This search sought the pressure giving WSe2 (P6_3/mmc) a change in volume per atom of -1.03 %, within 0.10 %. All runs used PBE+D3(BJ) with the unnamed plane-wave code. Runs were possible only at 0.5, 1, 1.5 and 2 GPa.

Run 1 was made at 1 GPa and gave -1.83 %. The value was below the target. With a single run the direction was unknown, so a second run followed at 1.5 GPa, giving -2.63 %.

A straight line through the last two runs reached the target at about 0.50 GPa. The nearest available setting, 0.5 GPa, gave -0.96 %. The result fell inside the tolerance, so no further runs were made. The search took three runs.